**Locating the share of Y replaced by Sc at which YSb (rock salt) reaches a target density**

For YSb (rock salt), we vary the share of Y replaced by Sc until the density matches 5.99 g/cm³ within 0.02 g/cm³. All runs use PBEsol in VASP 6.6.1. The available settings are limited to 0, 25, 50, 75 and 100 %.

At 100 %, the first calculation yields 5.65 g/cm³. Since the first run starts from the edge of the range and gives too low a value, the search can only move one way. The run with 50 % follows and gives 5.86 g/cm³. A linear estimate from the last two runs places the target near 19 %. We run the closest available setting, 25 %, and obtain 5.98 g/cm³. The search therefore ends after three runs, since the result falls within the tolerance.